To find where the ionisation energy of Zn2BeSeS2 (Imm2) comes to 5.704 eV, within 0.006 eV, we vary the thickness of a film with (010) faces and calculate each setting with revPBE+D3(BJ) in VASP. The structures come from an earlier relaxation with r2SCAN. We can compute the crystal only at 5.6, 11.1, 16.7 and 22.2 Å.

At 16.7 Å, the calculation returns 5.689 eV. We are below the target but cannot yet tell which way to move, so the next run uses 5.6 Å and returns 5.542 eV. The result moved away from the target, so we go the other way, to 22.2 Å, which returns 5.703 eV. This result lies close enough to the target of 5.704 eV, and the search ends after three runs.